## Screening crystals of space group I4/mmm for a target minimum optical phonon frequency

We looked for a crystal with a minimum optical phonon frequency of 125 cm⁻¹, give or take 6 cm⁻¹, among 11 crystals of space group I4/mmm. Candidates were calculated one by one with r2SCAN in GPAW.

Here is the volume per atom for each candidate, taken from earlier calculations.

| candidate | volume per atom (Å³) |
|---|---|
| LaC2 | 17.101 |
| Al2Ru | 13.786 |
| Cr2Al | 12.393 |
| WGe2 | 15.057 |
| Hf2Cu | 18.618 |
| YRh2Si2 | 16.354 |
| Cr2In | 14.360 |
| InAu2 | 19.437 |
| ZnCu2 | 12.211 |
| LaB2 | 19.357 |
| Al3W | 14.966 |

Since earlier results for crystals of space group I4/mmm show a larger volume per atom mostly going with a lower minimum optical phonon frequency, the search follows that pattern when choosing candidates.

The first candidate is InAu2, with a minimum optical phonon frequency of 76 cm⁻¹.

Too low. We move to a smaller volume per atom and try LaC2 (17.101 Å³), which gives 284 cm⁻¹.

Going by a linear estimate through the last two results, the target needs a volume per atom of about 18.887 Å³. Next is Hf2Cu, closest at 18.618 Å³, which gives 126 cm⁻¹.

This crystal is the one we were after, and the search ends.